To find a crystal among 10 crystals of space group R3m that contain sulfur with a band gap of 0.51 eV to within 0.06 eV, sequential LAK calculations were carried out in VASP. All calculations used structures previously relaxed with PBE. The table below gives the known mean atomic mass of each candidate.

| candidate | mean atomic mass (u) |
|---|---|
| CdHgSeS | 106.01 |
| Zn4Te2SeS | 78.47 |
| Cd5Hg3SeS7 | 91.70 |
| ZnCdSeS | 72.21 |
| Sn3Pb4Se2S5 | 107.37 |
| LaFeS3 | 58.19 |
| Cd4Te2SeS | 101.98 |
| CdZnS2 | 60.48 |
| Hg4Te2SeS | 146.07 |
| Mg4CdTeS4 | 46.55 |

Among crystals of space group R3m that contain sulfur, a higher mean atomic mass had mostly gone with a smaller band gap in earlier results, and this was used to select the next candidate.

The search started with Cd4Te2SeS and obtained 0.64 eV.

As the result was too high, Sn3Pb4Se2S5 followed, with a higher mean atomic mass of 107.37 u. It gave 0.52 eV.

The search among crystals ended here, as this candidate matched the target within the tolerance.